The question addressed is at which biaxial strain in the (0001) plane the band gap of Al4TeSe2S (P3m1) comes to 0.841 eV, within 0.030 eV. It is answered with SCAN calculations in GPAW. The calculations were performed on structures relaxed in advance with PBE+D3(BJ). Runs are possible only at the following settings: -1.5, -0.75, 0, +0.75 and +1.5 %.

At 0 %, a value of 0.977 eV is obtained in the first run. This is too high, and one run does not show which way to go, so a second run is made at -0.75 %. It gives 0.838 eV. The target of 0.841 eV is thereby met within the tolerance. No further runs are needed. Interpolated between the calculated points, the setting for exactly 0.841 eV is about -0.734 %.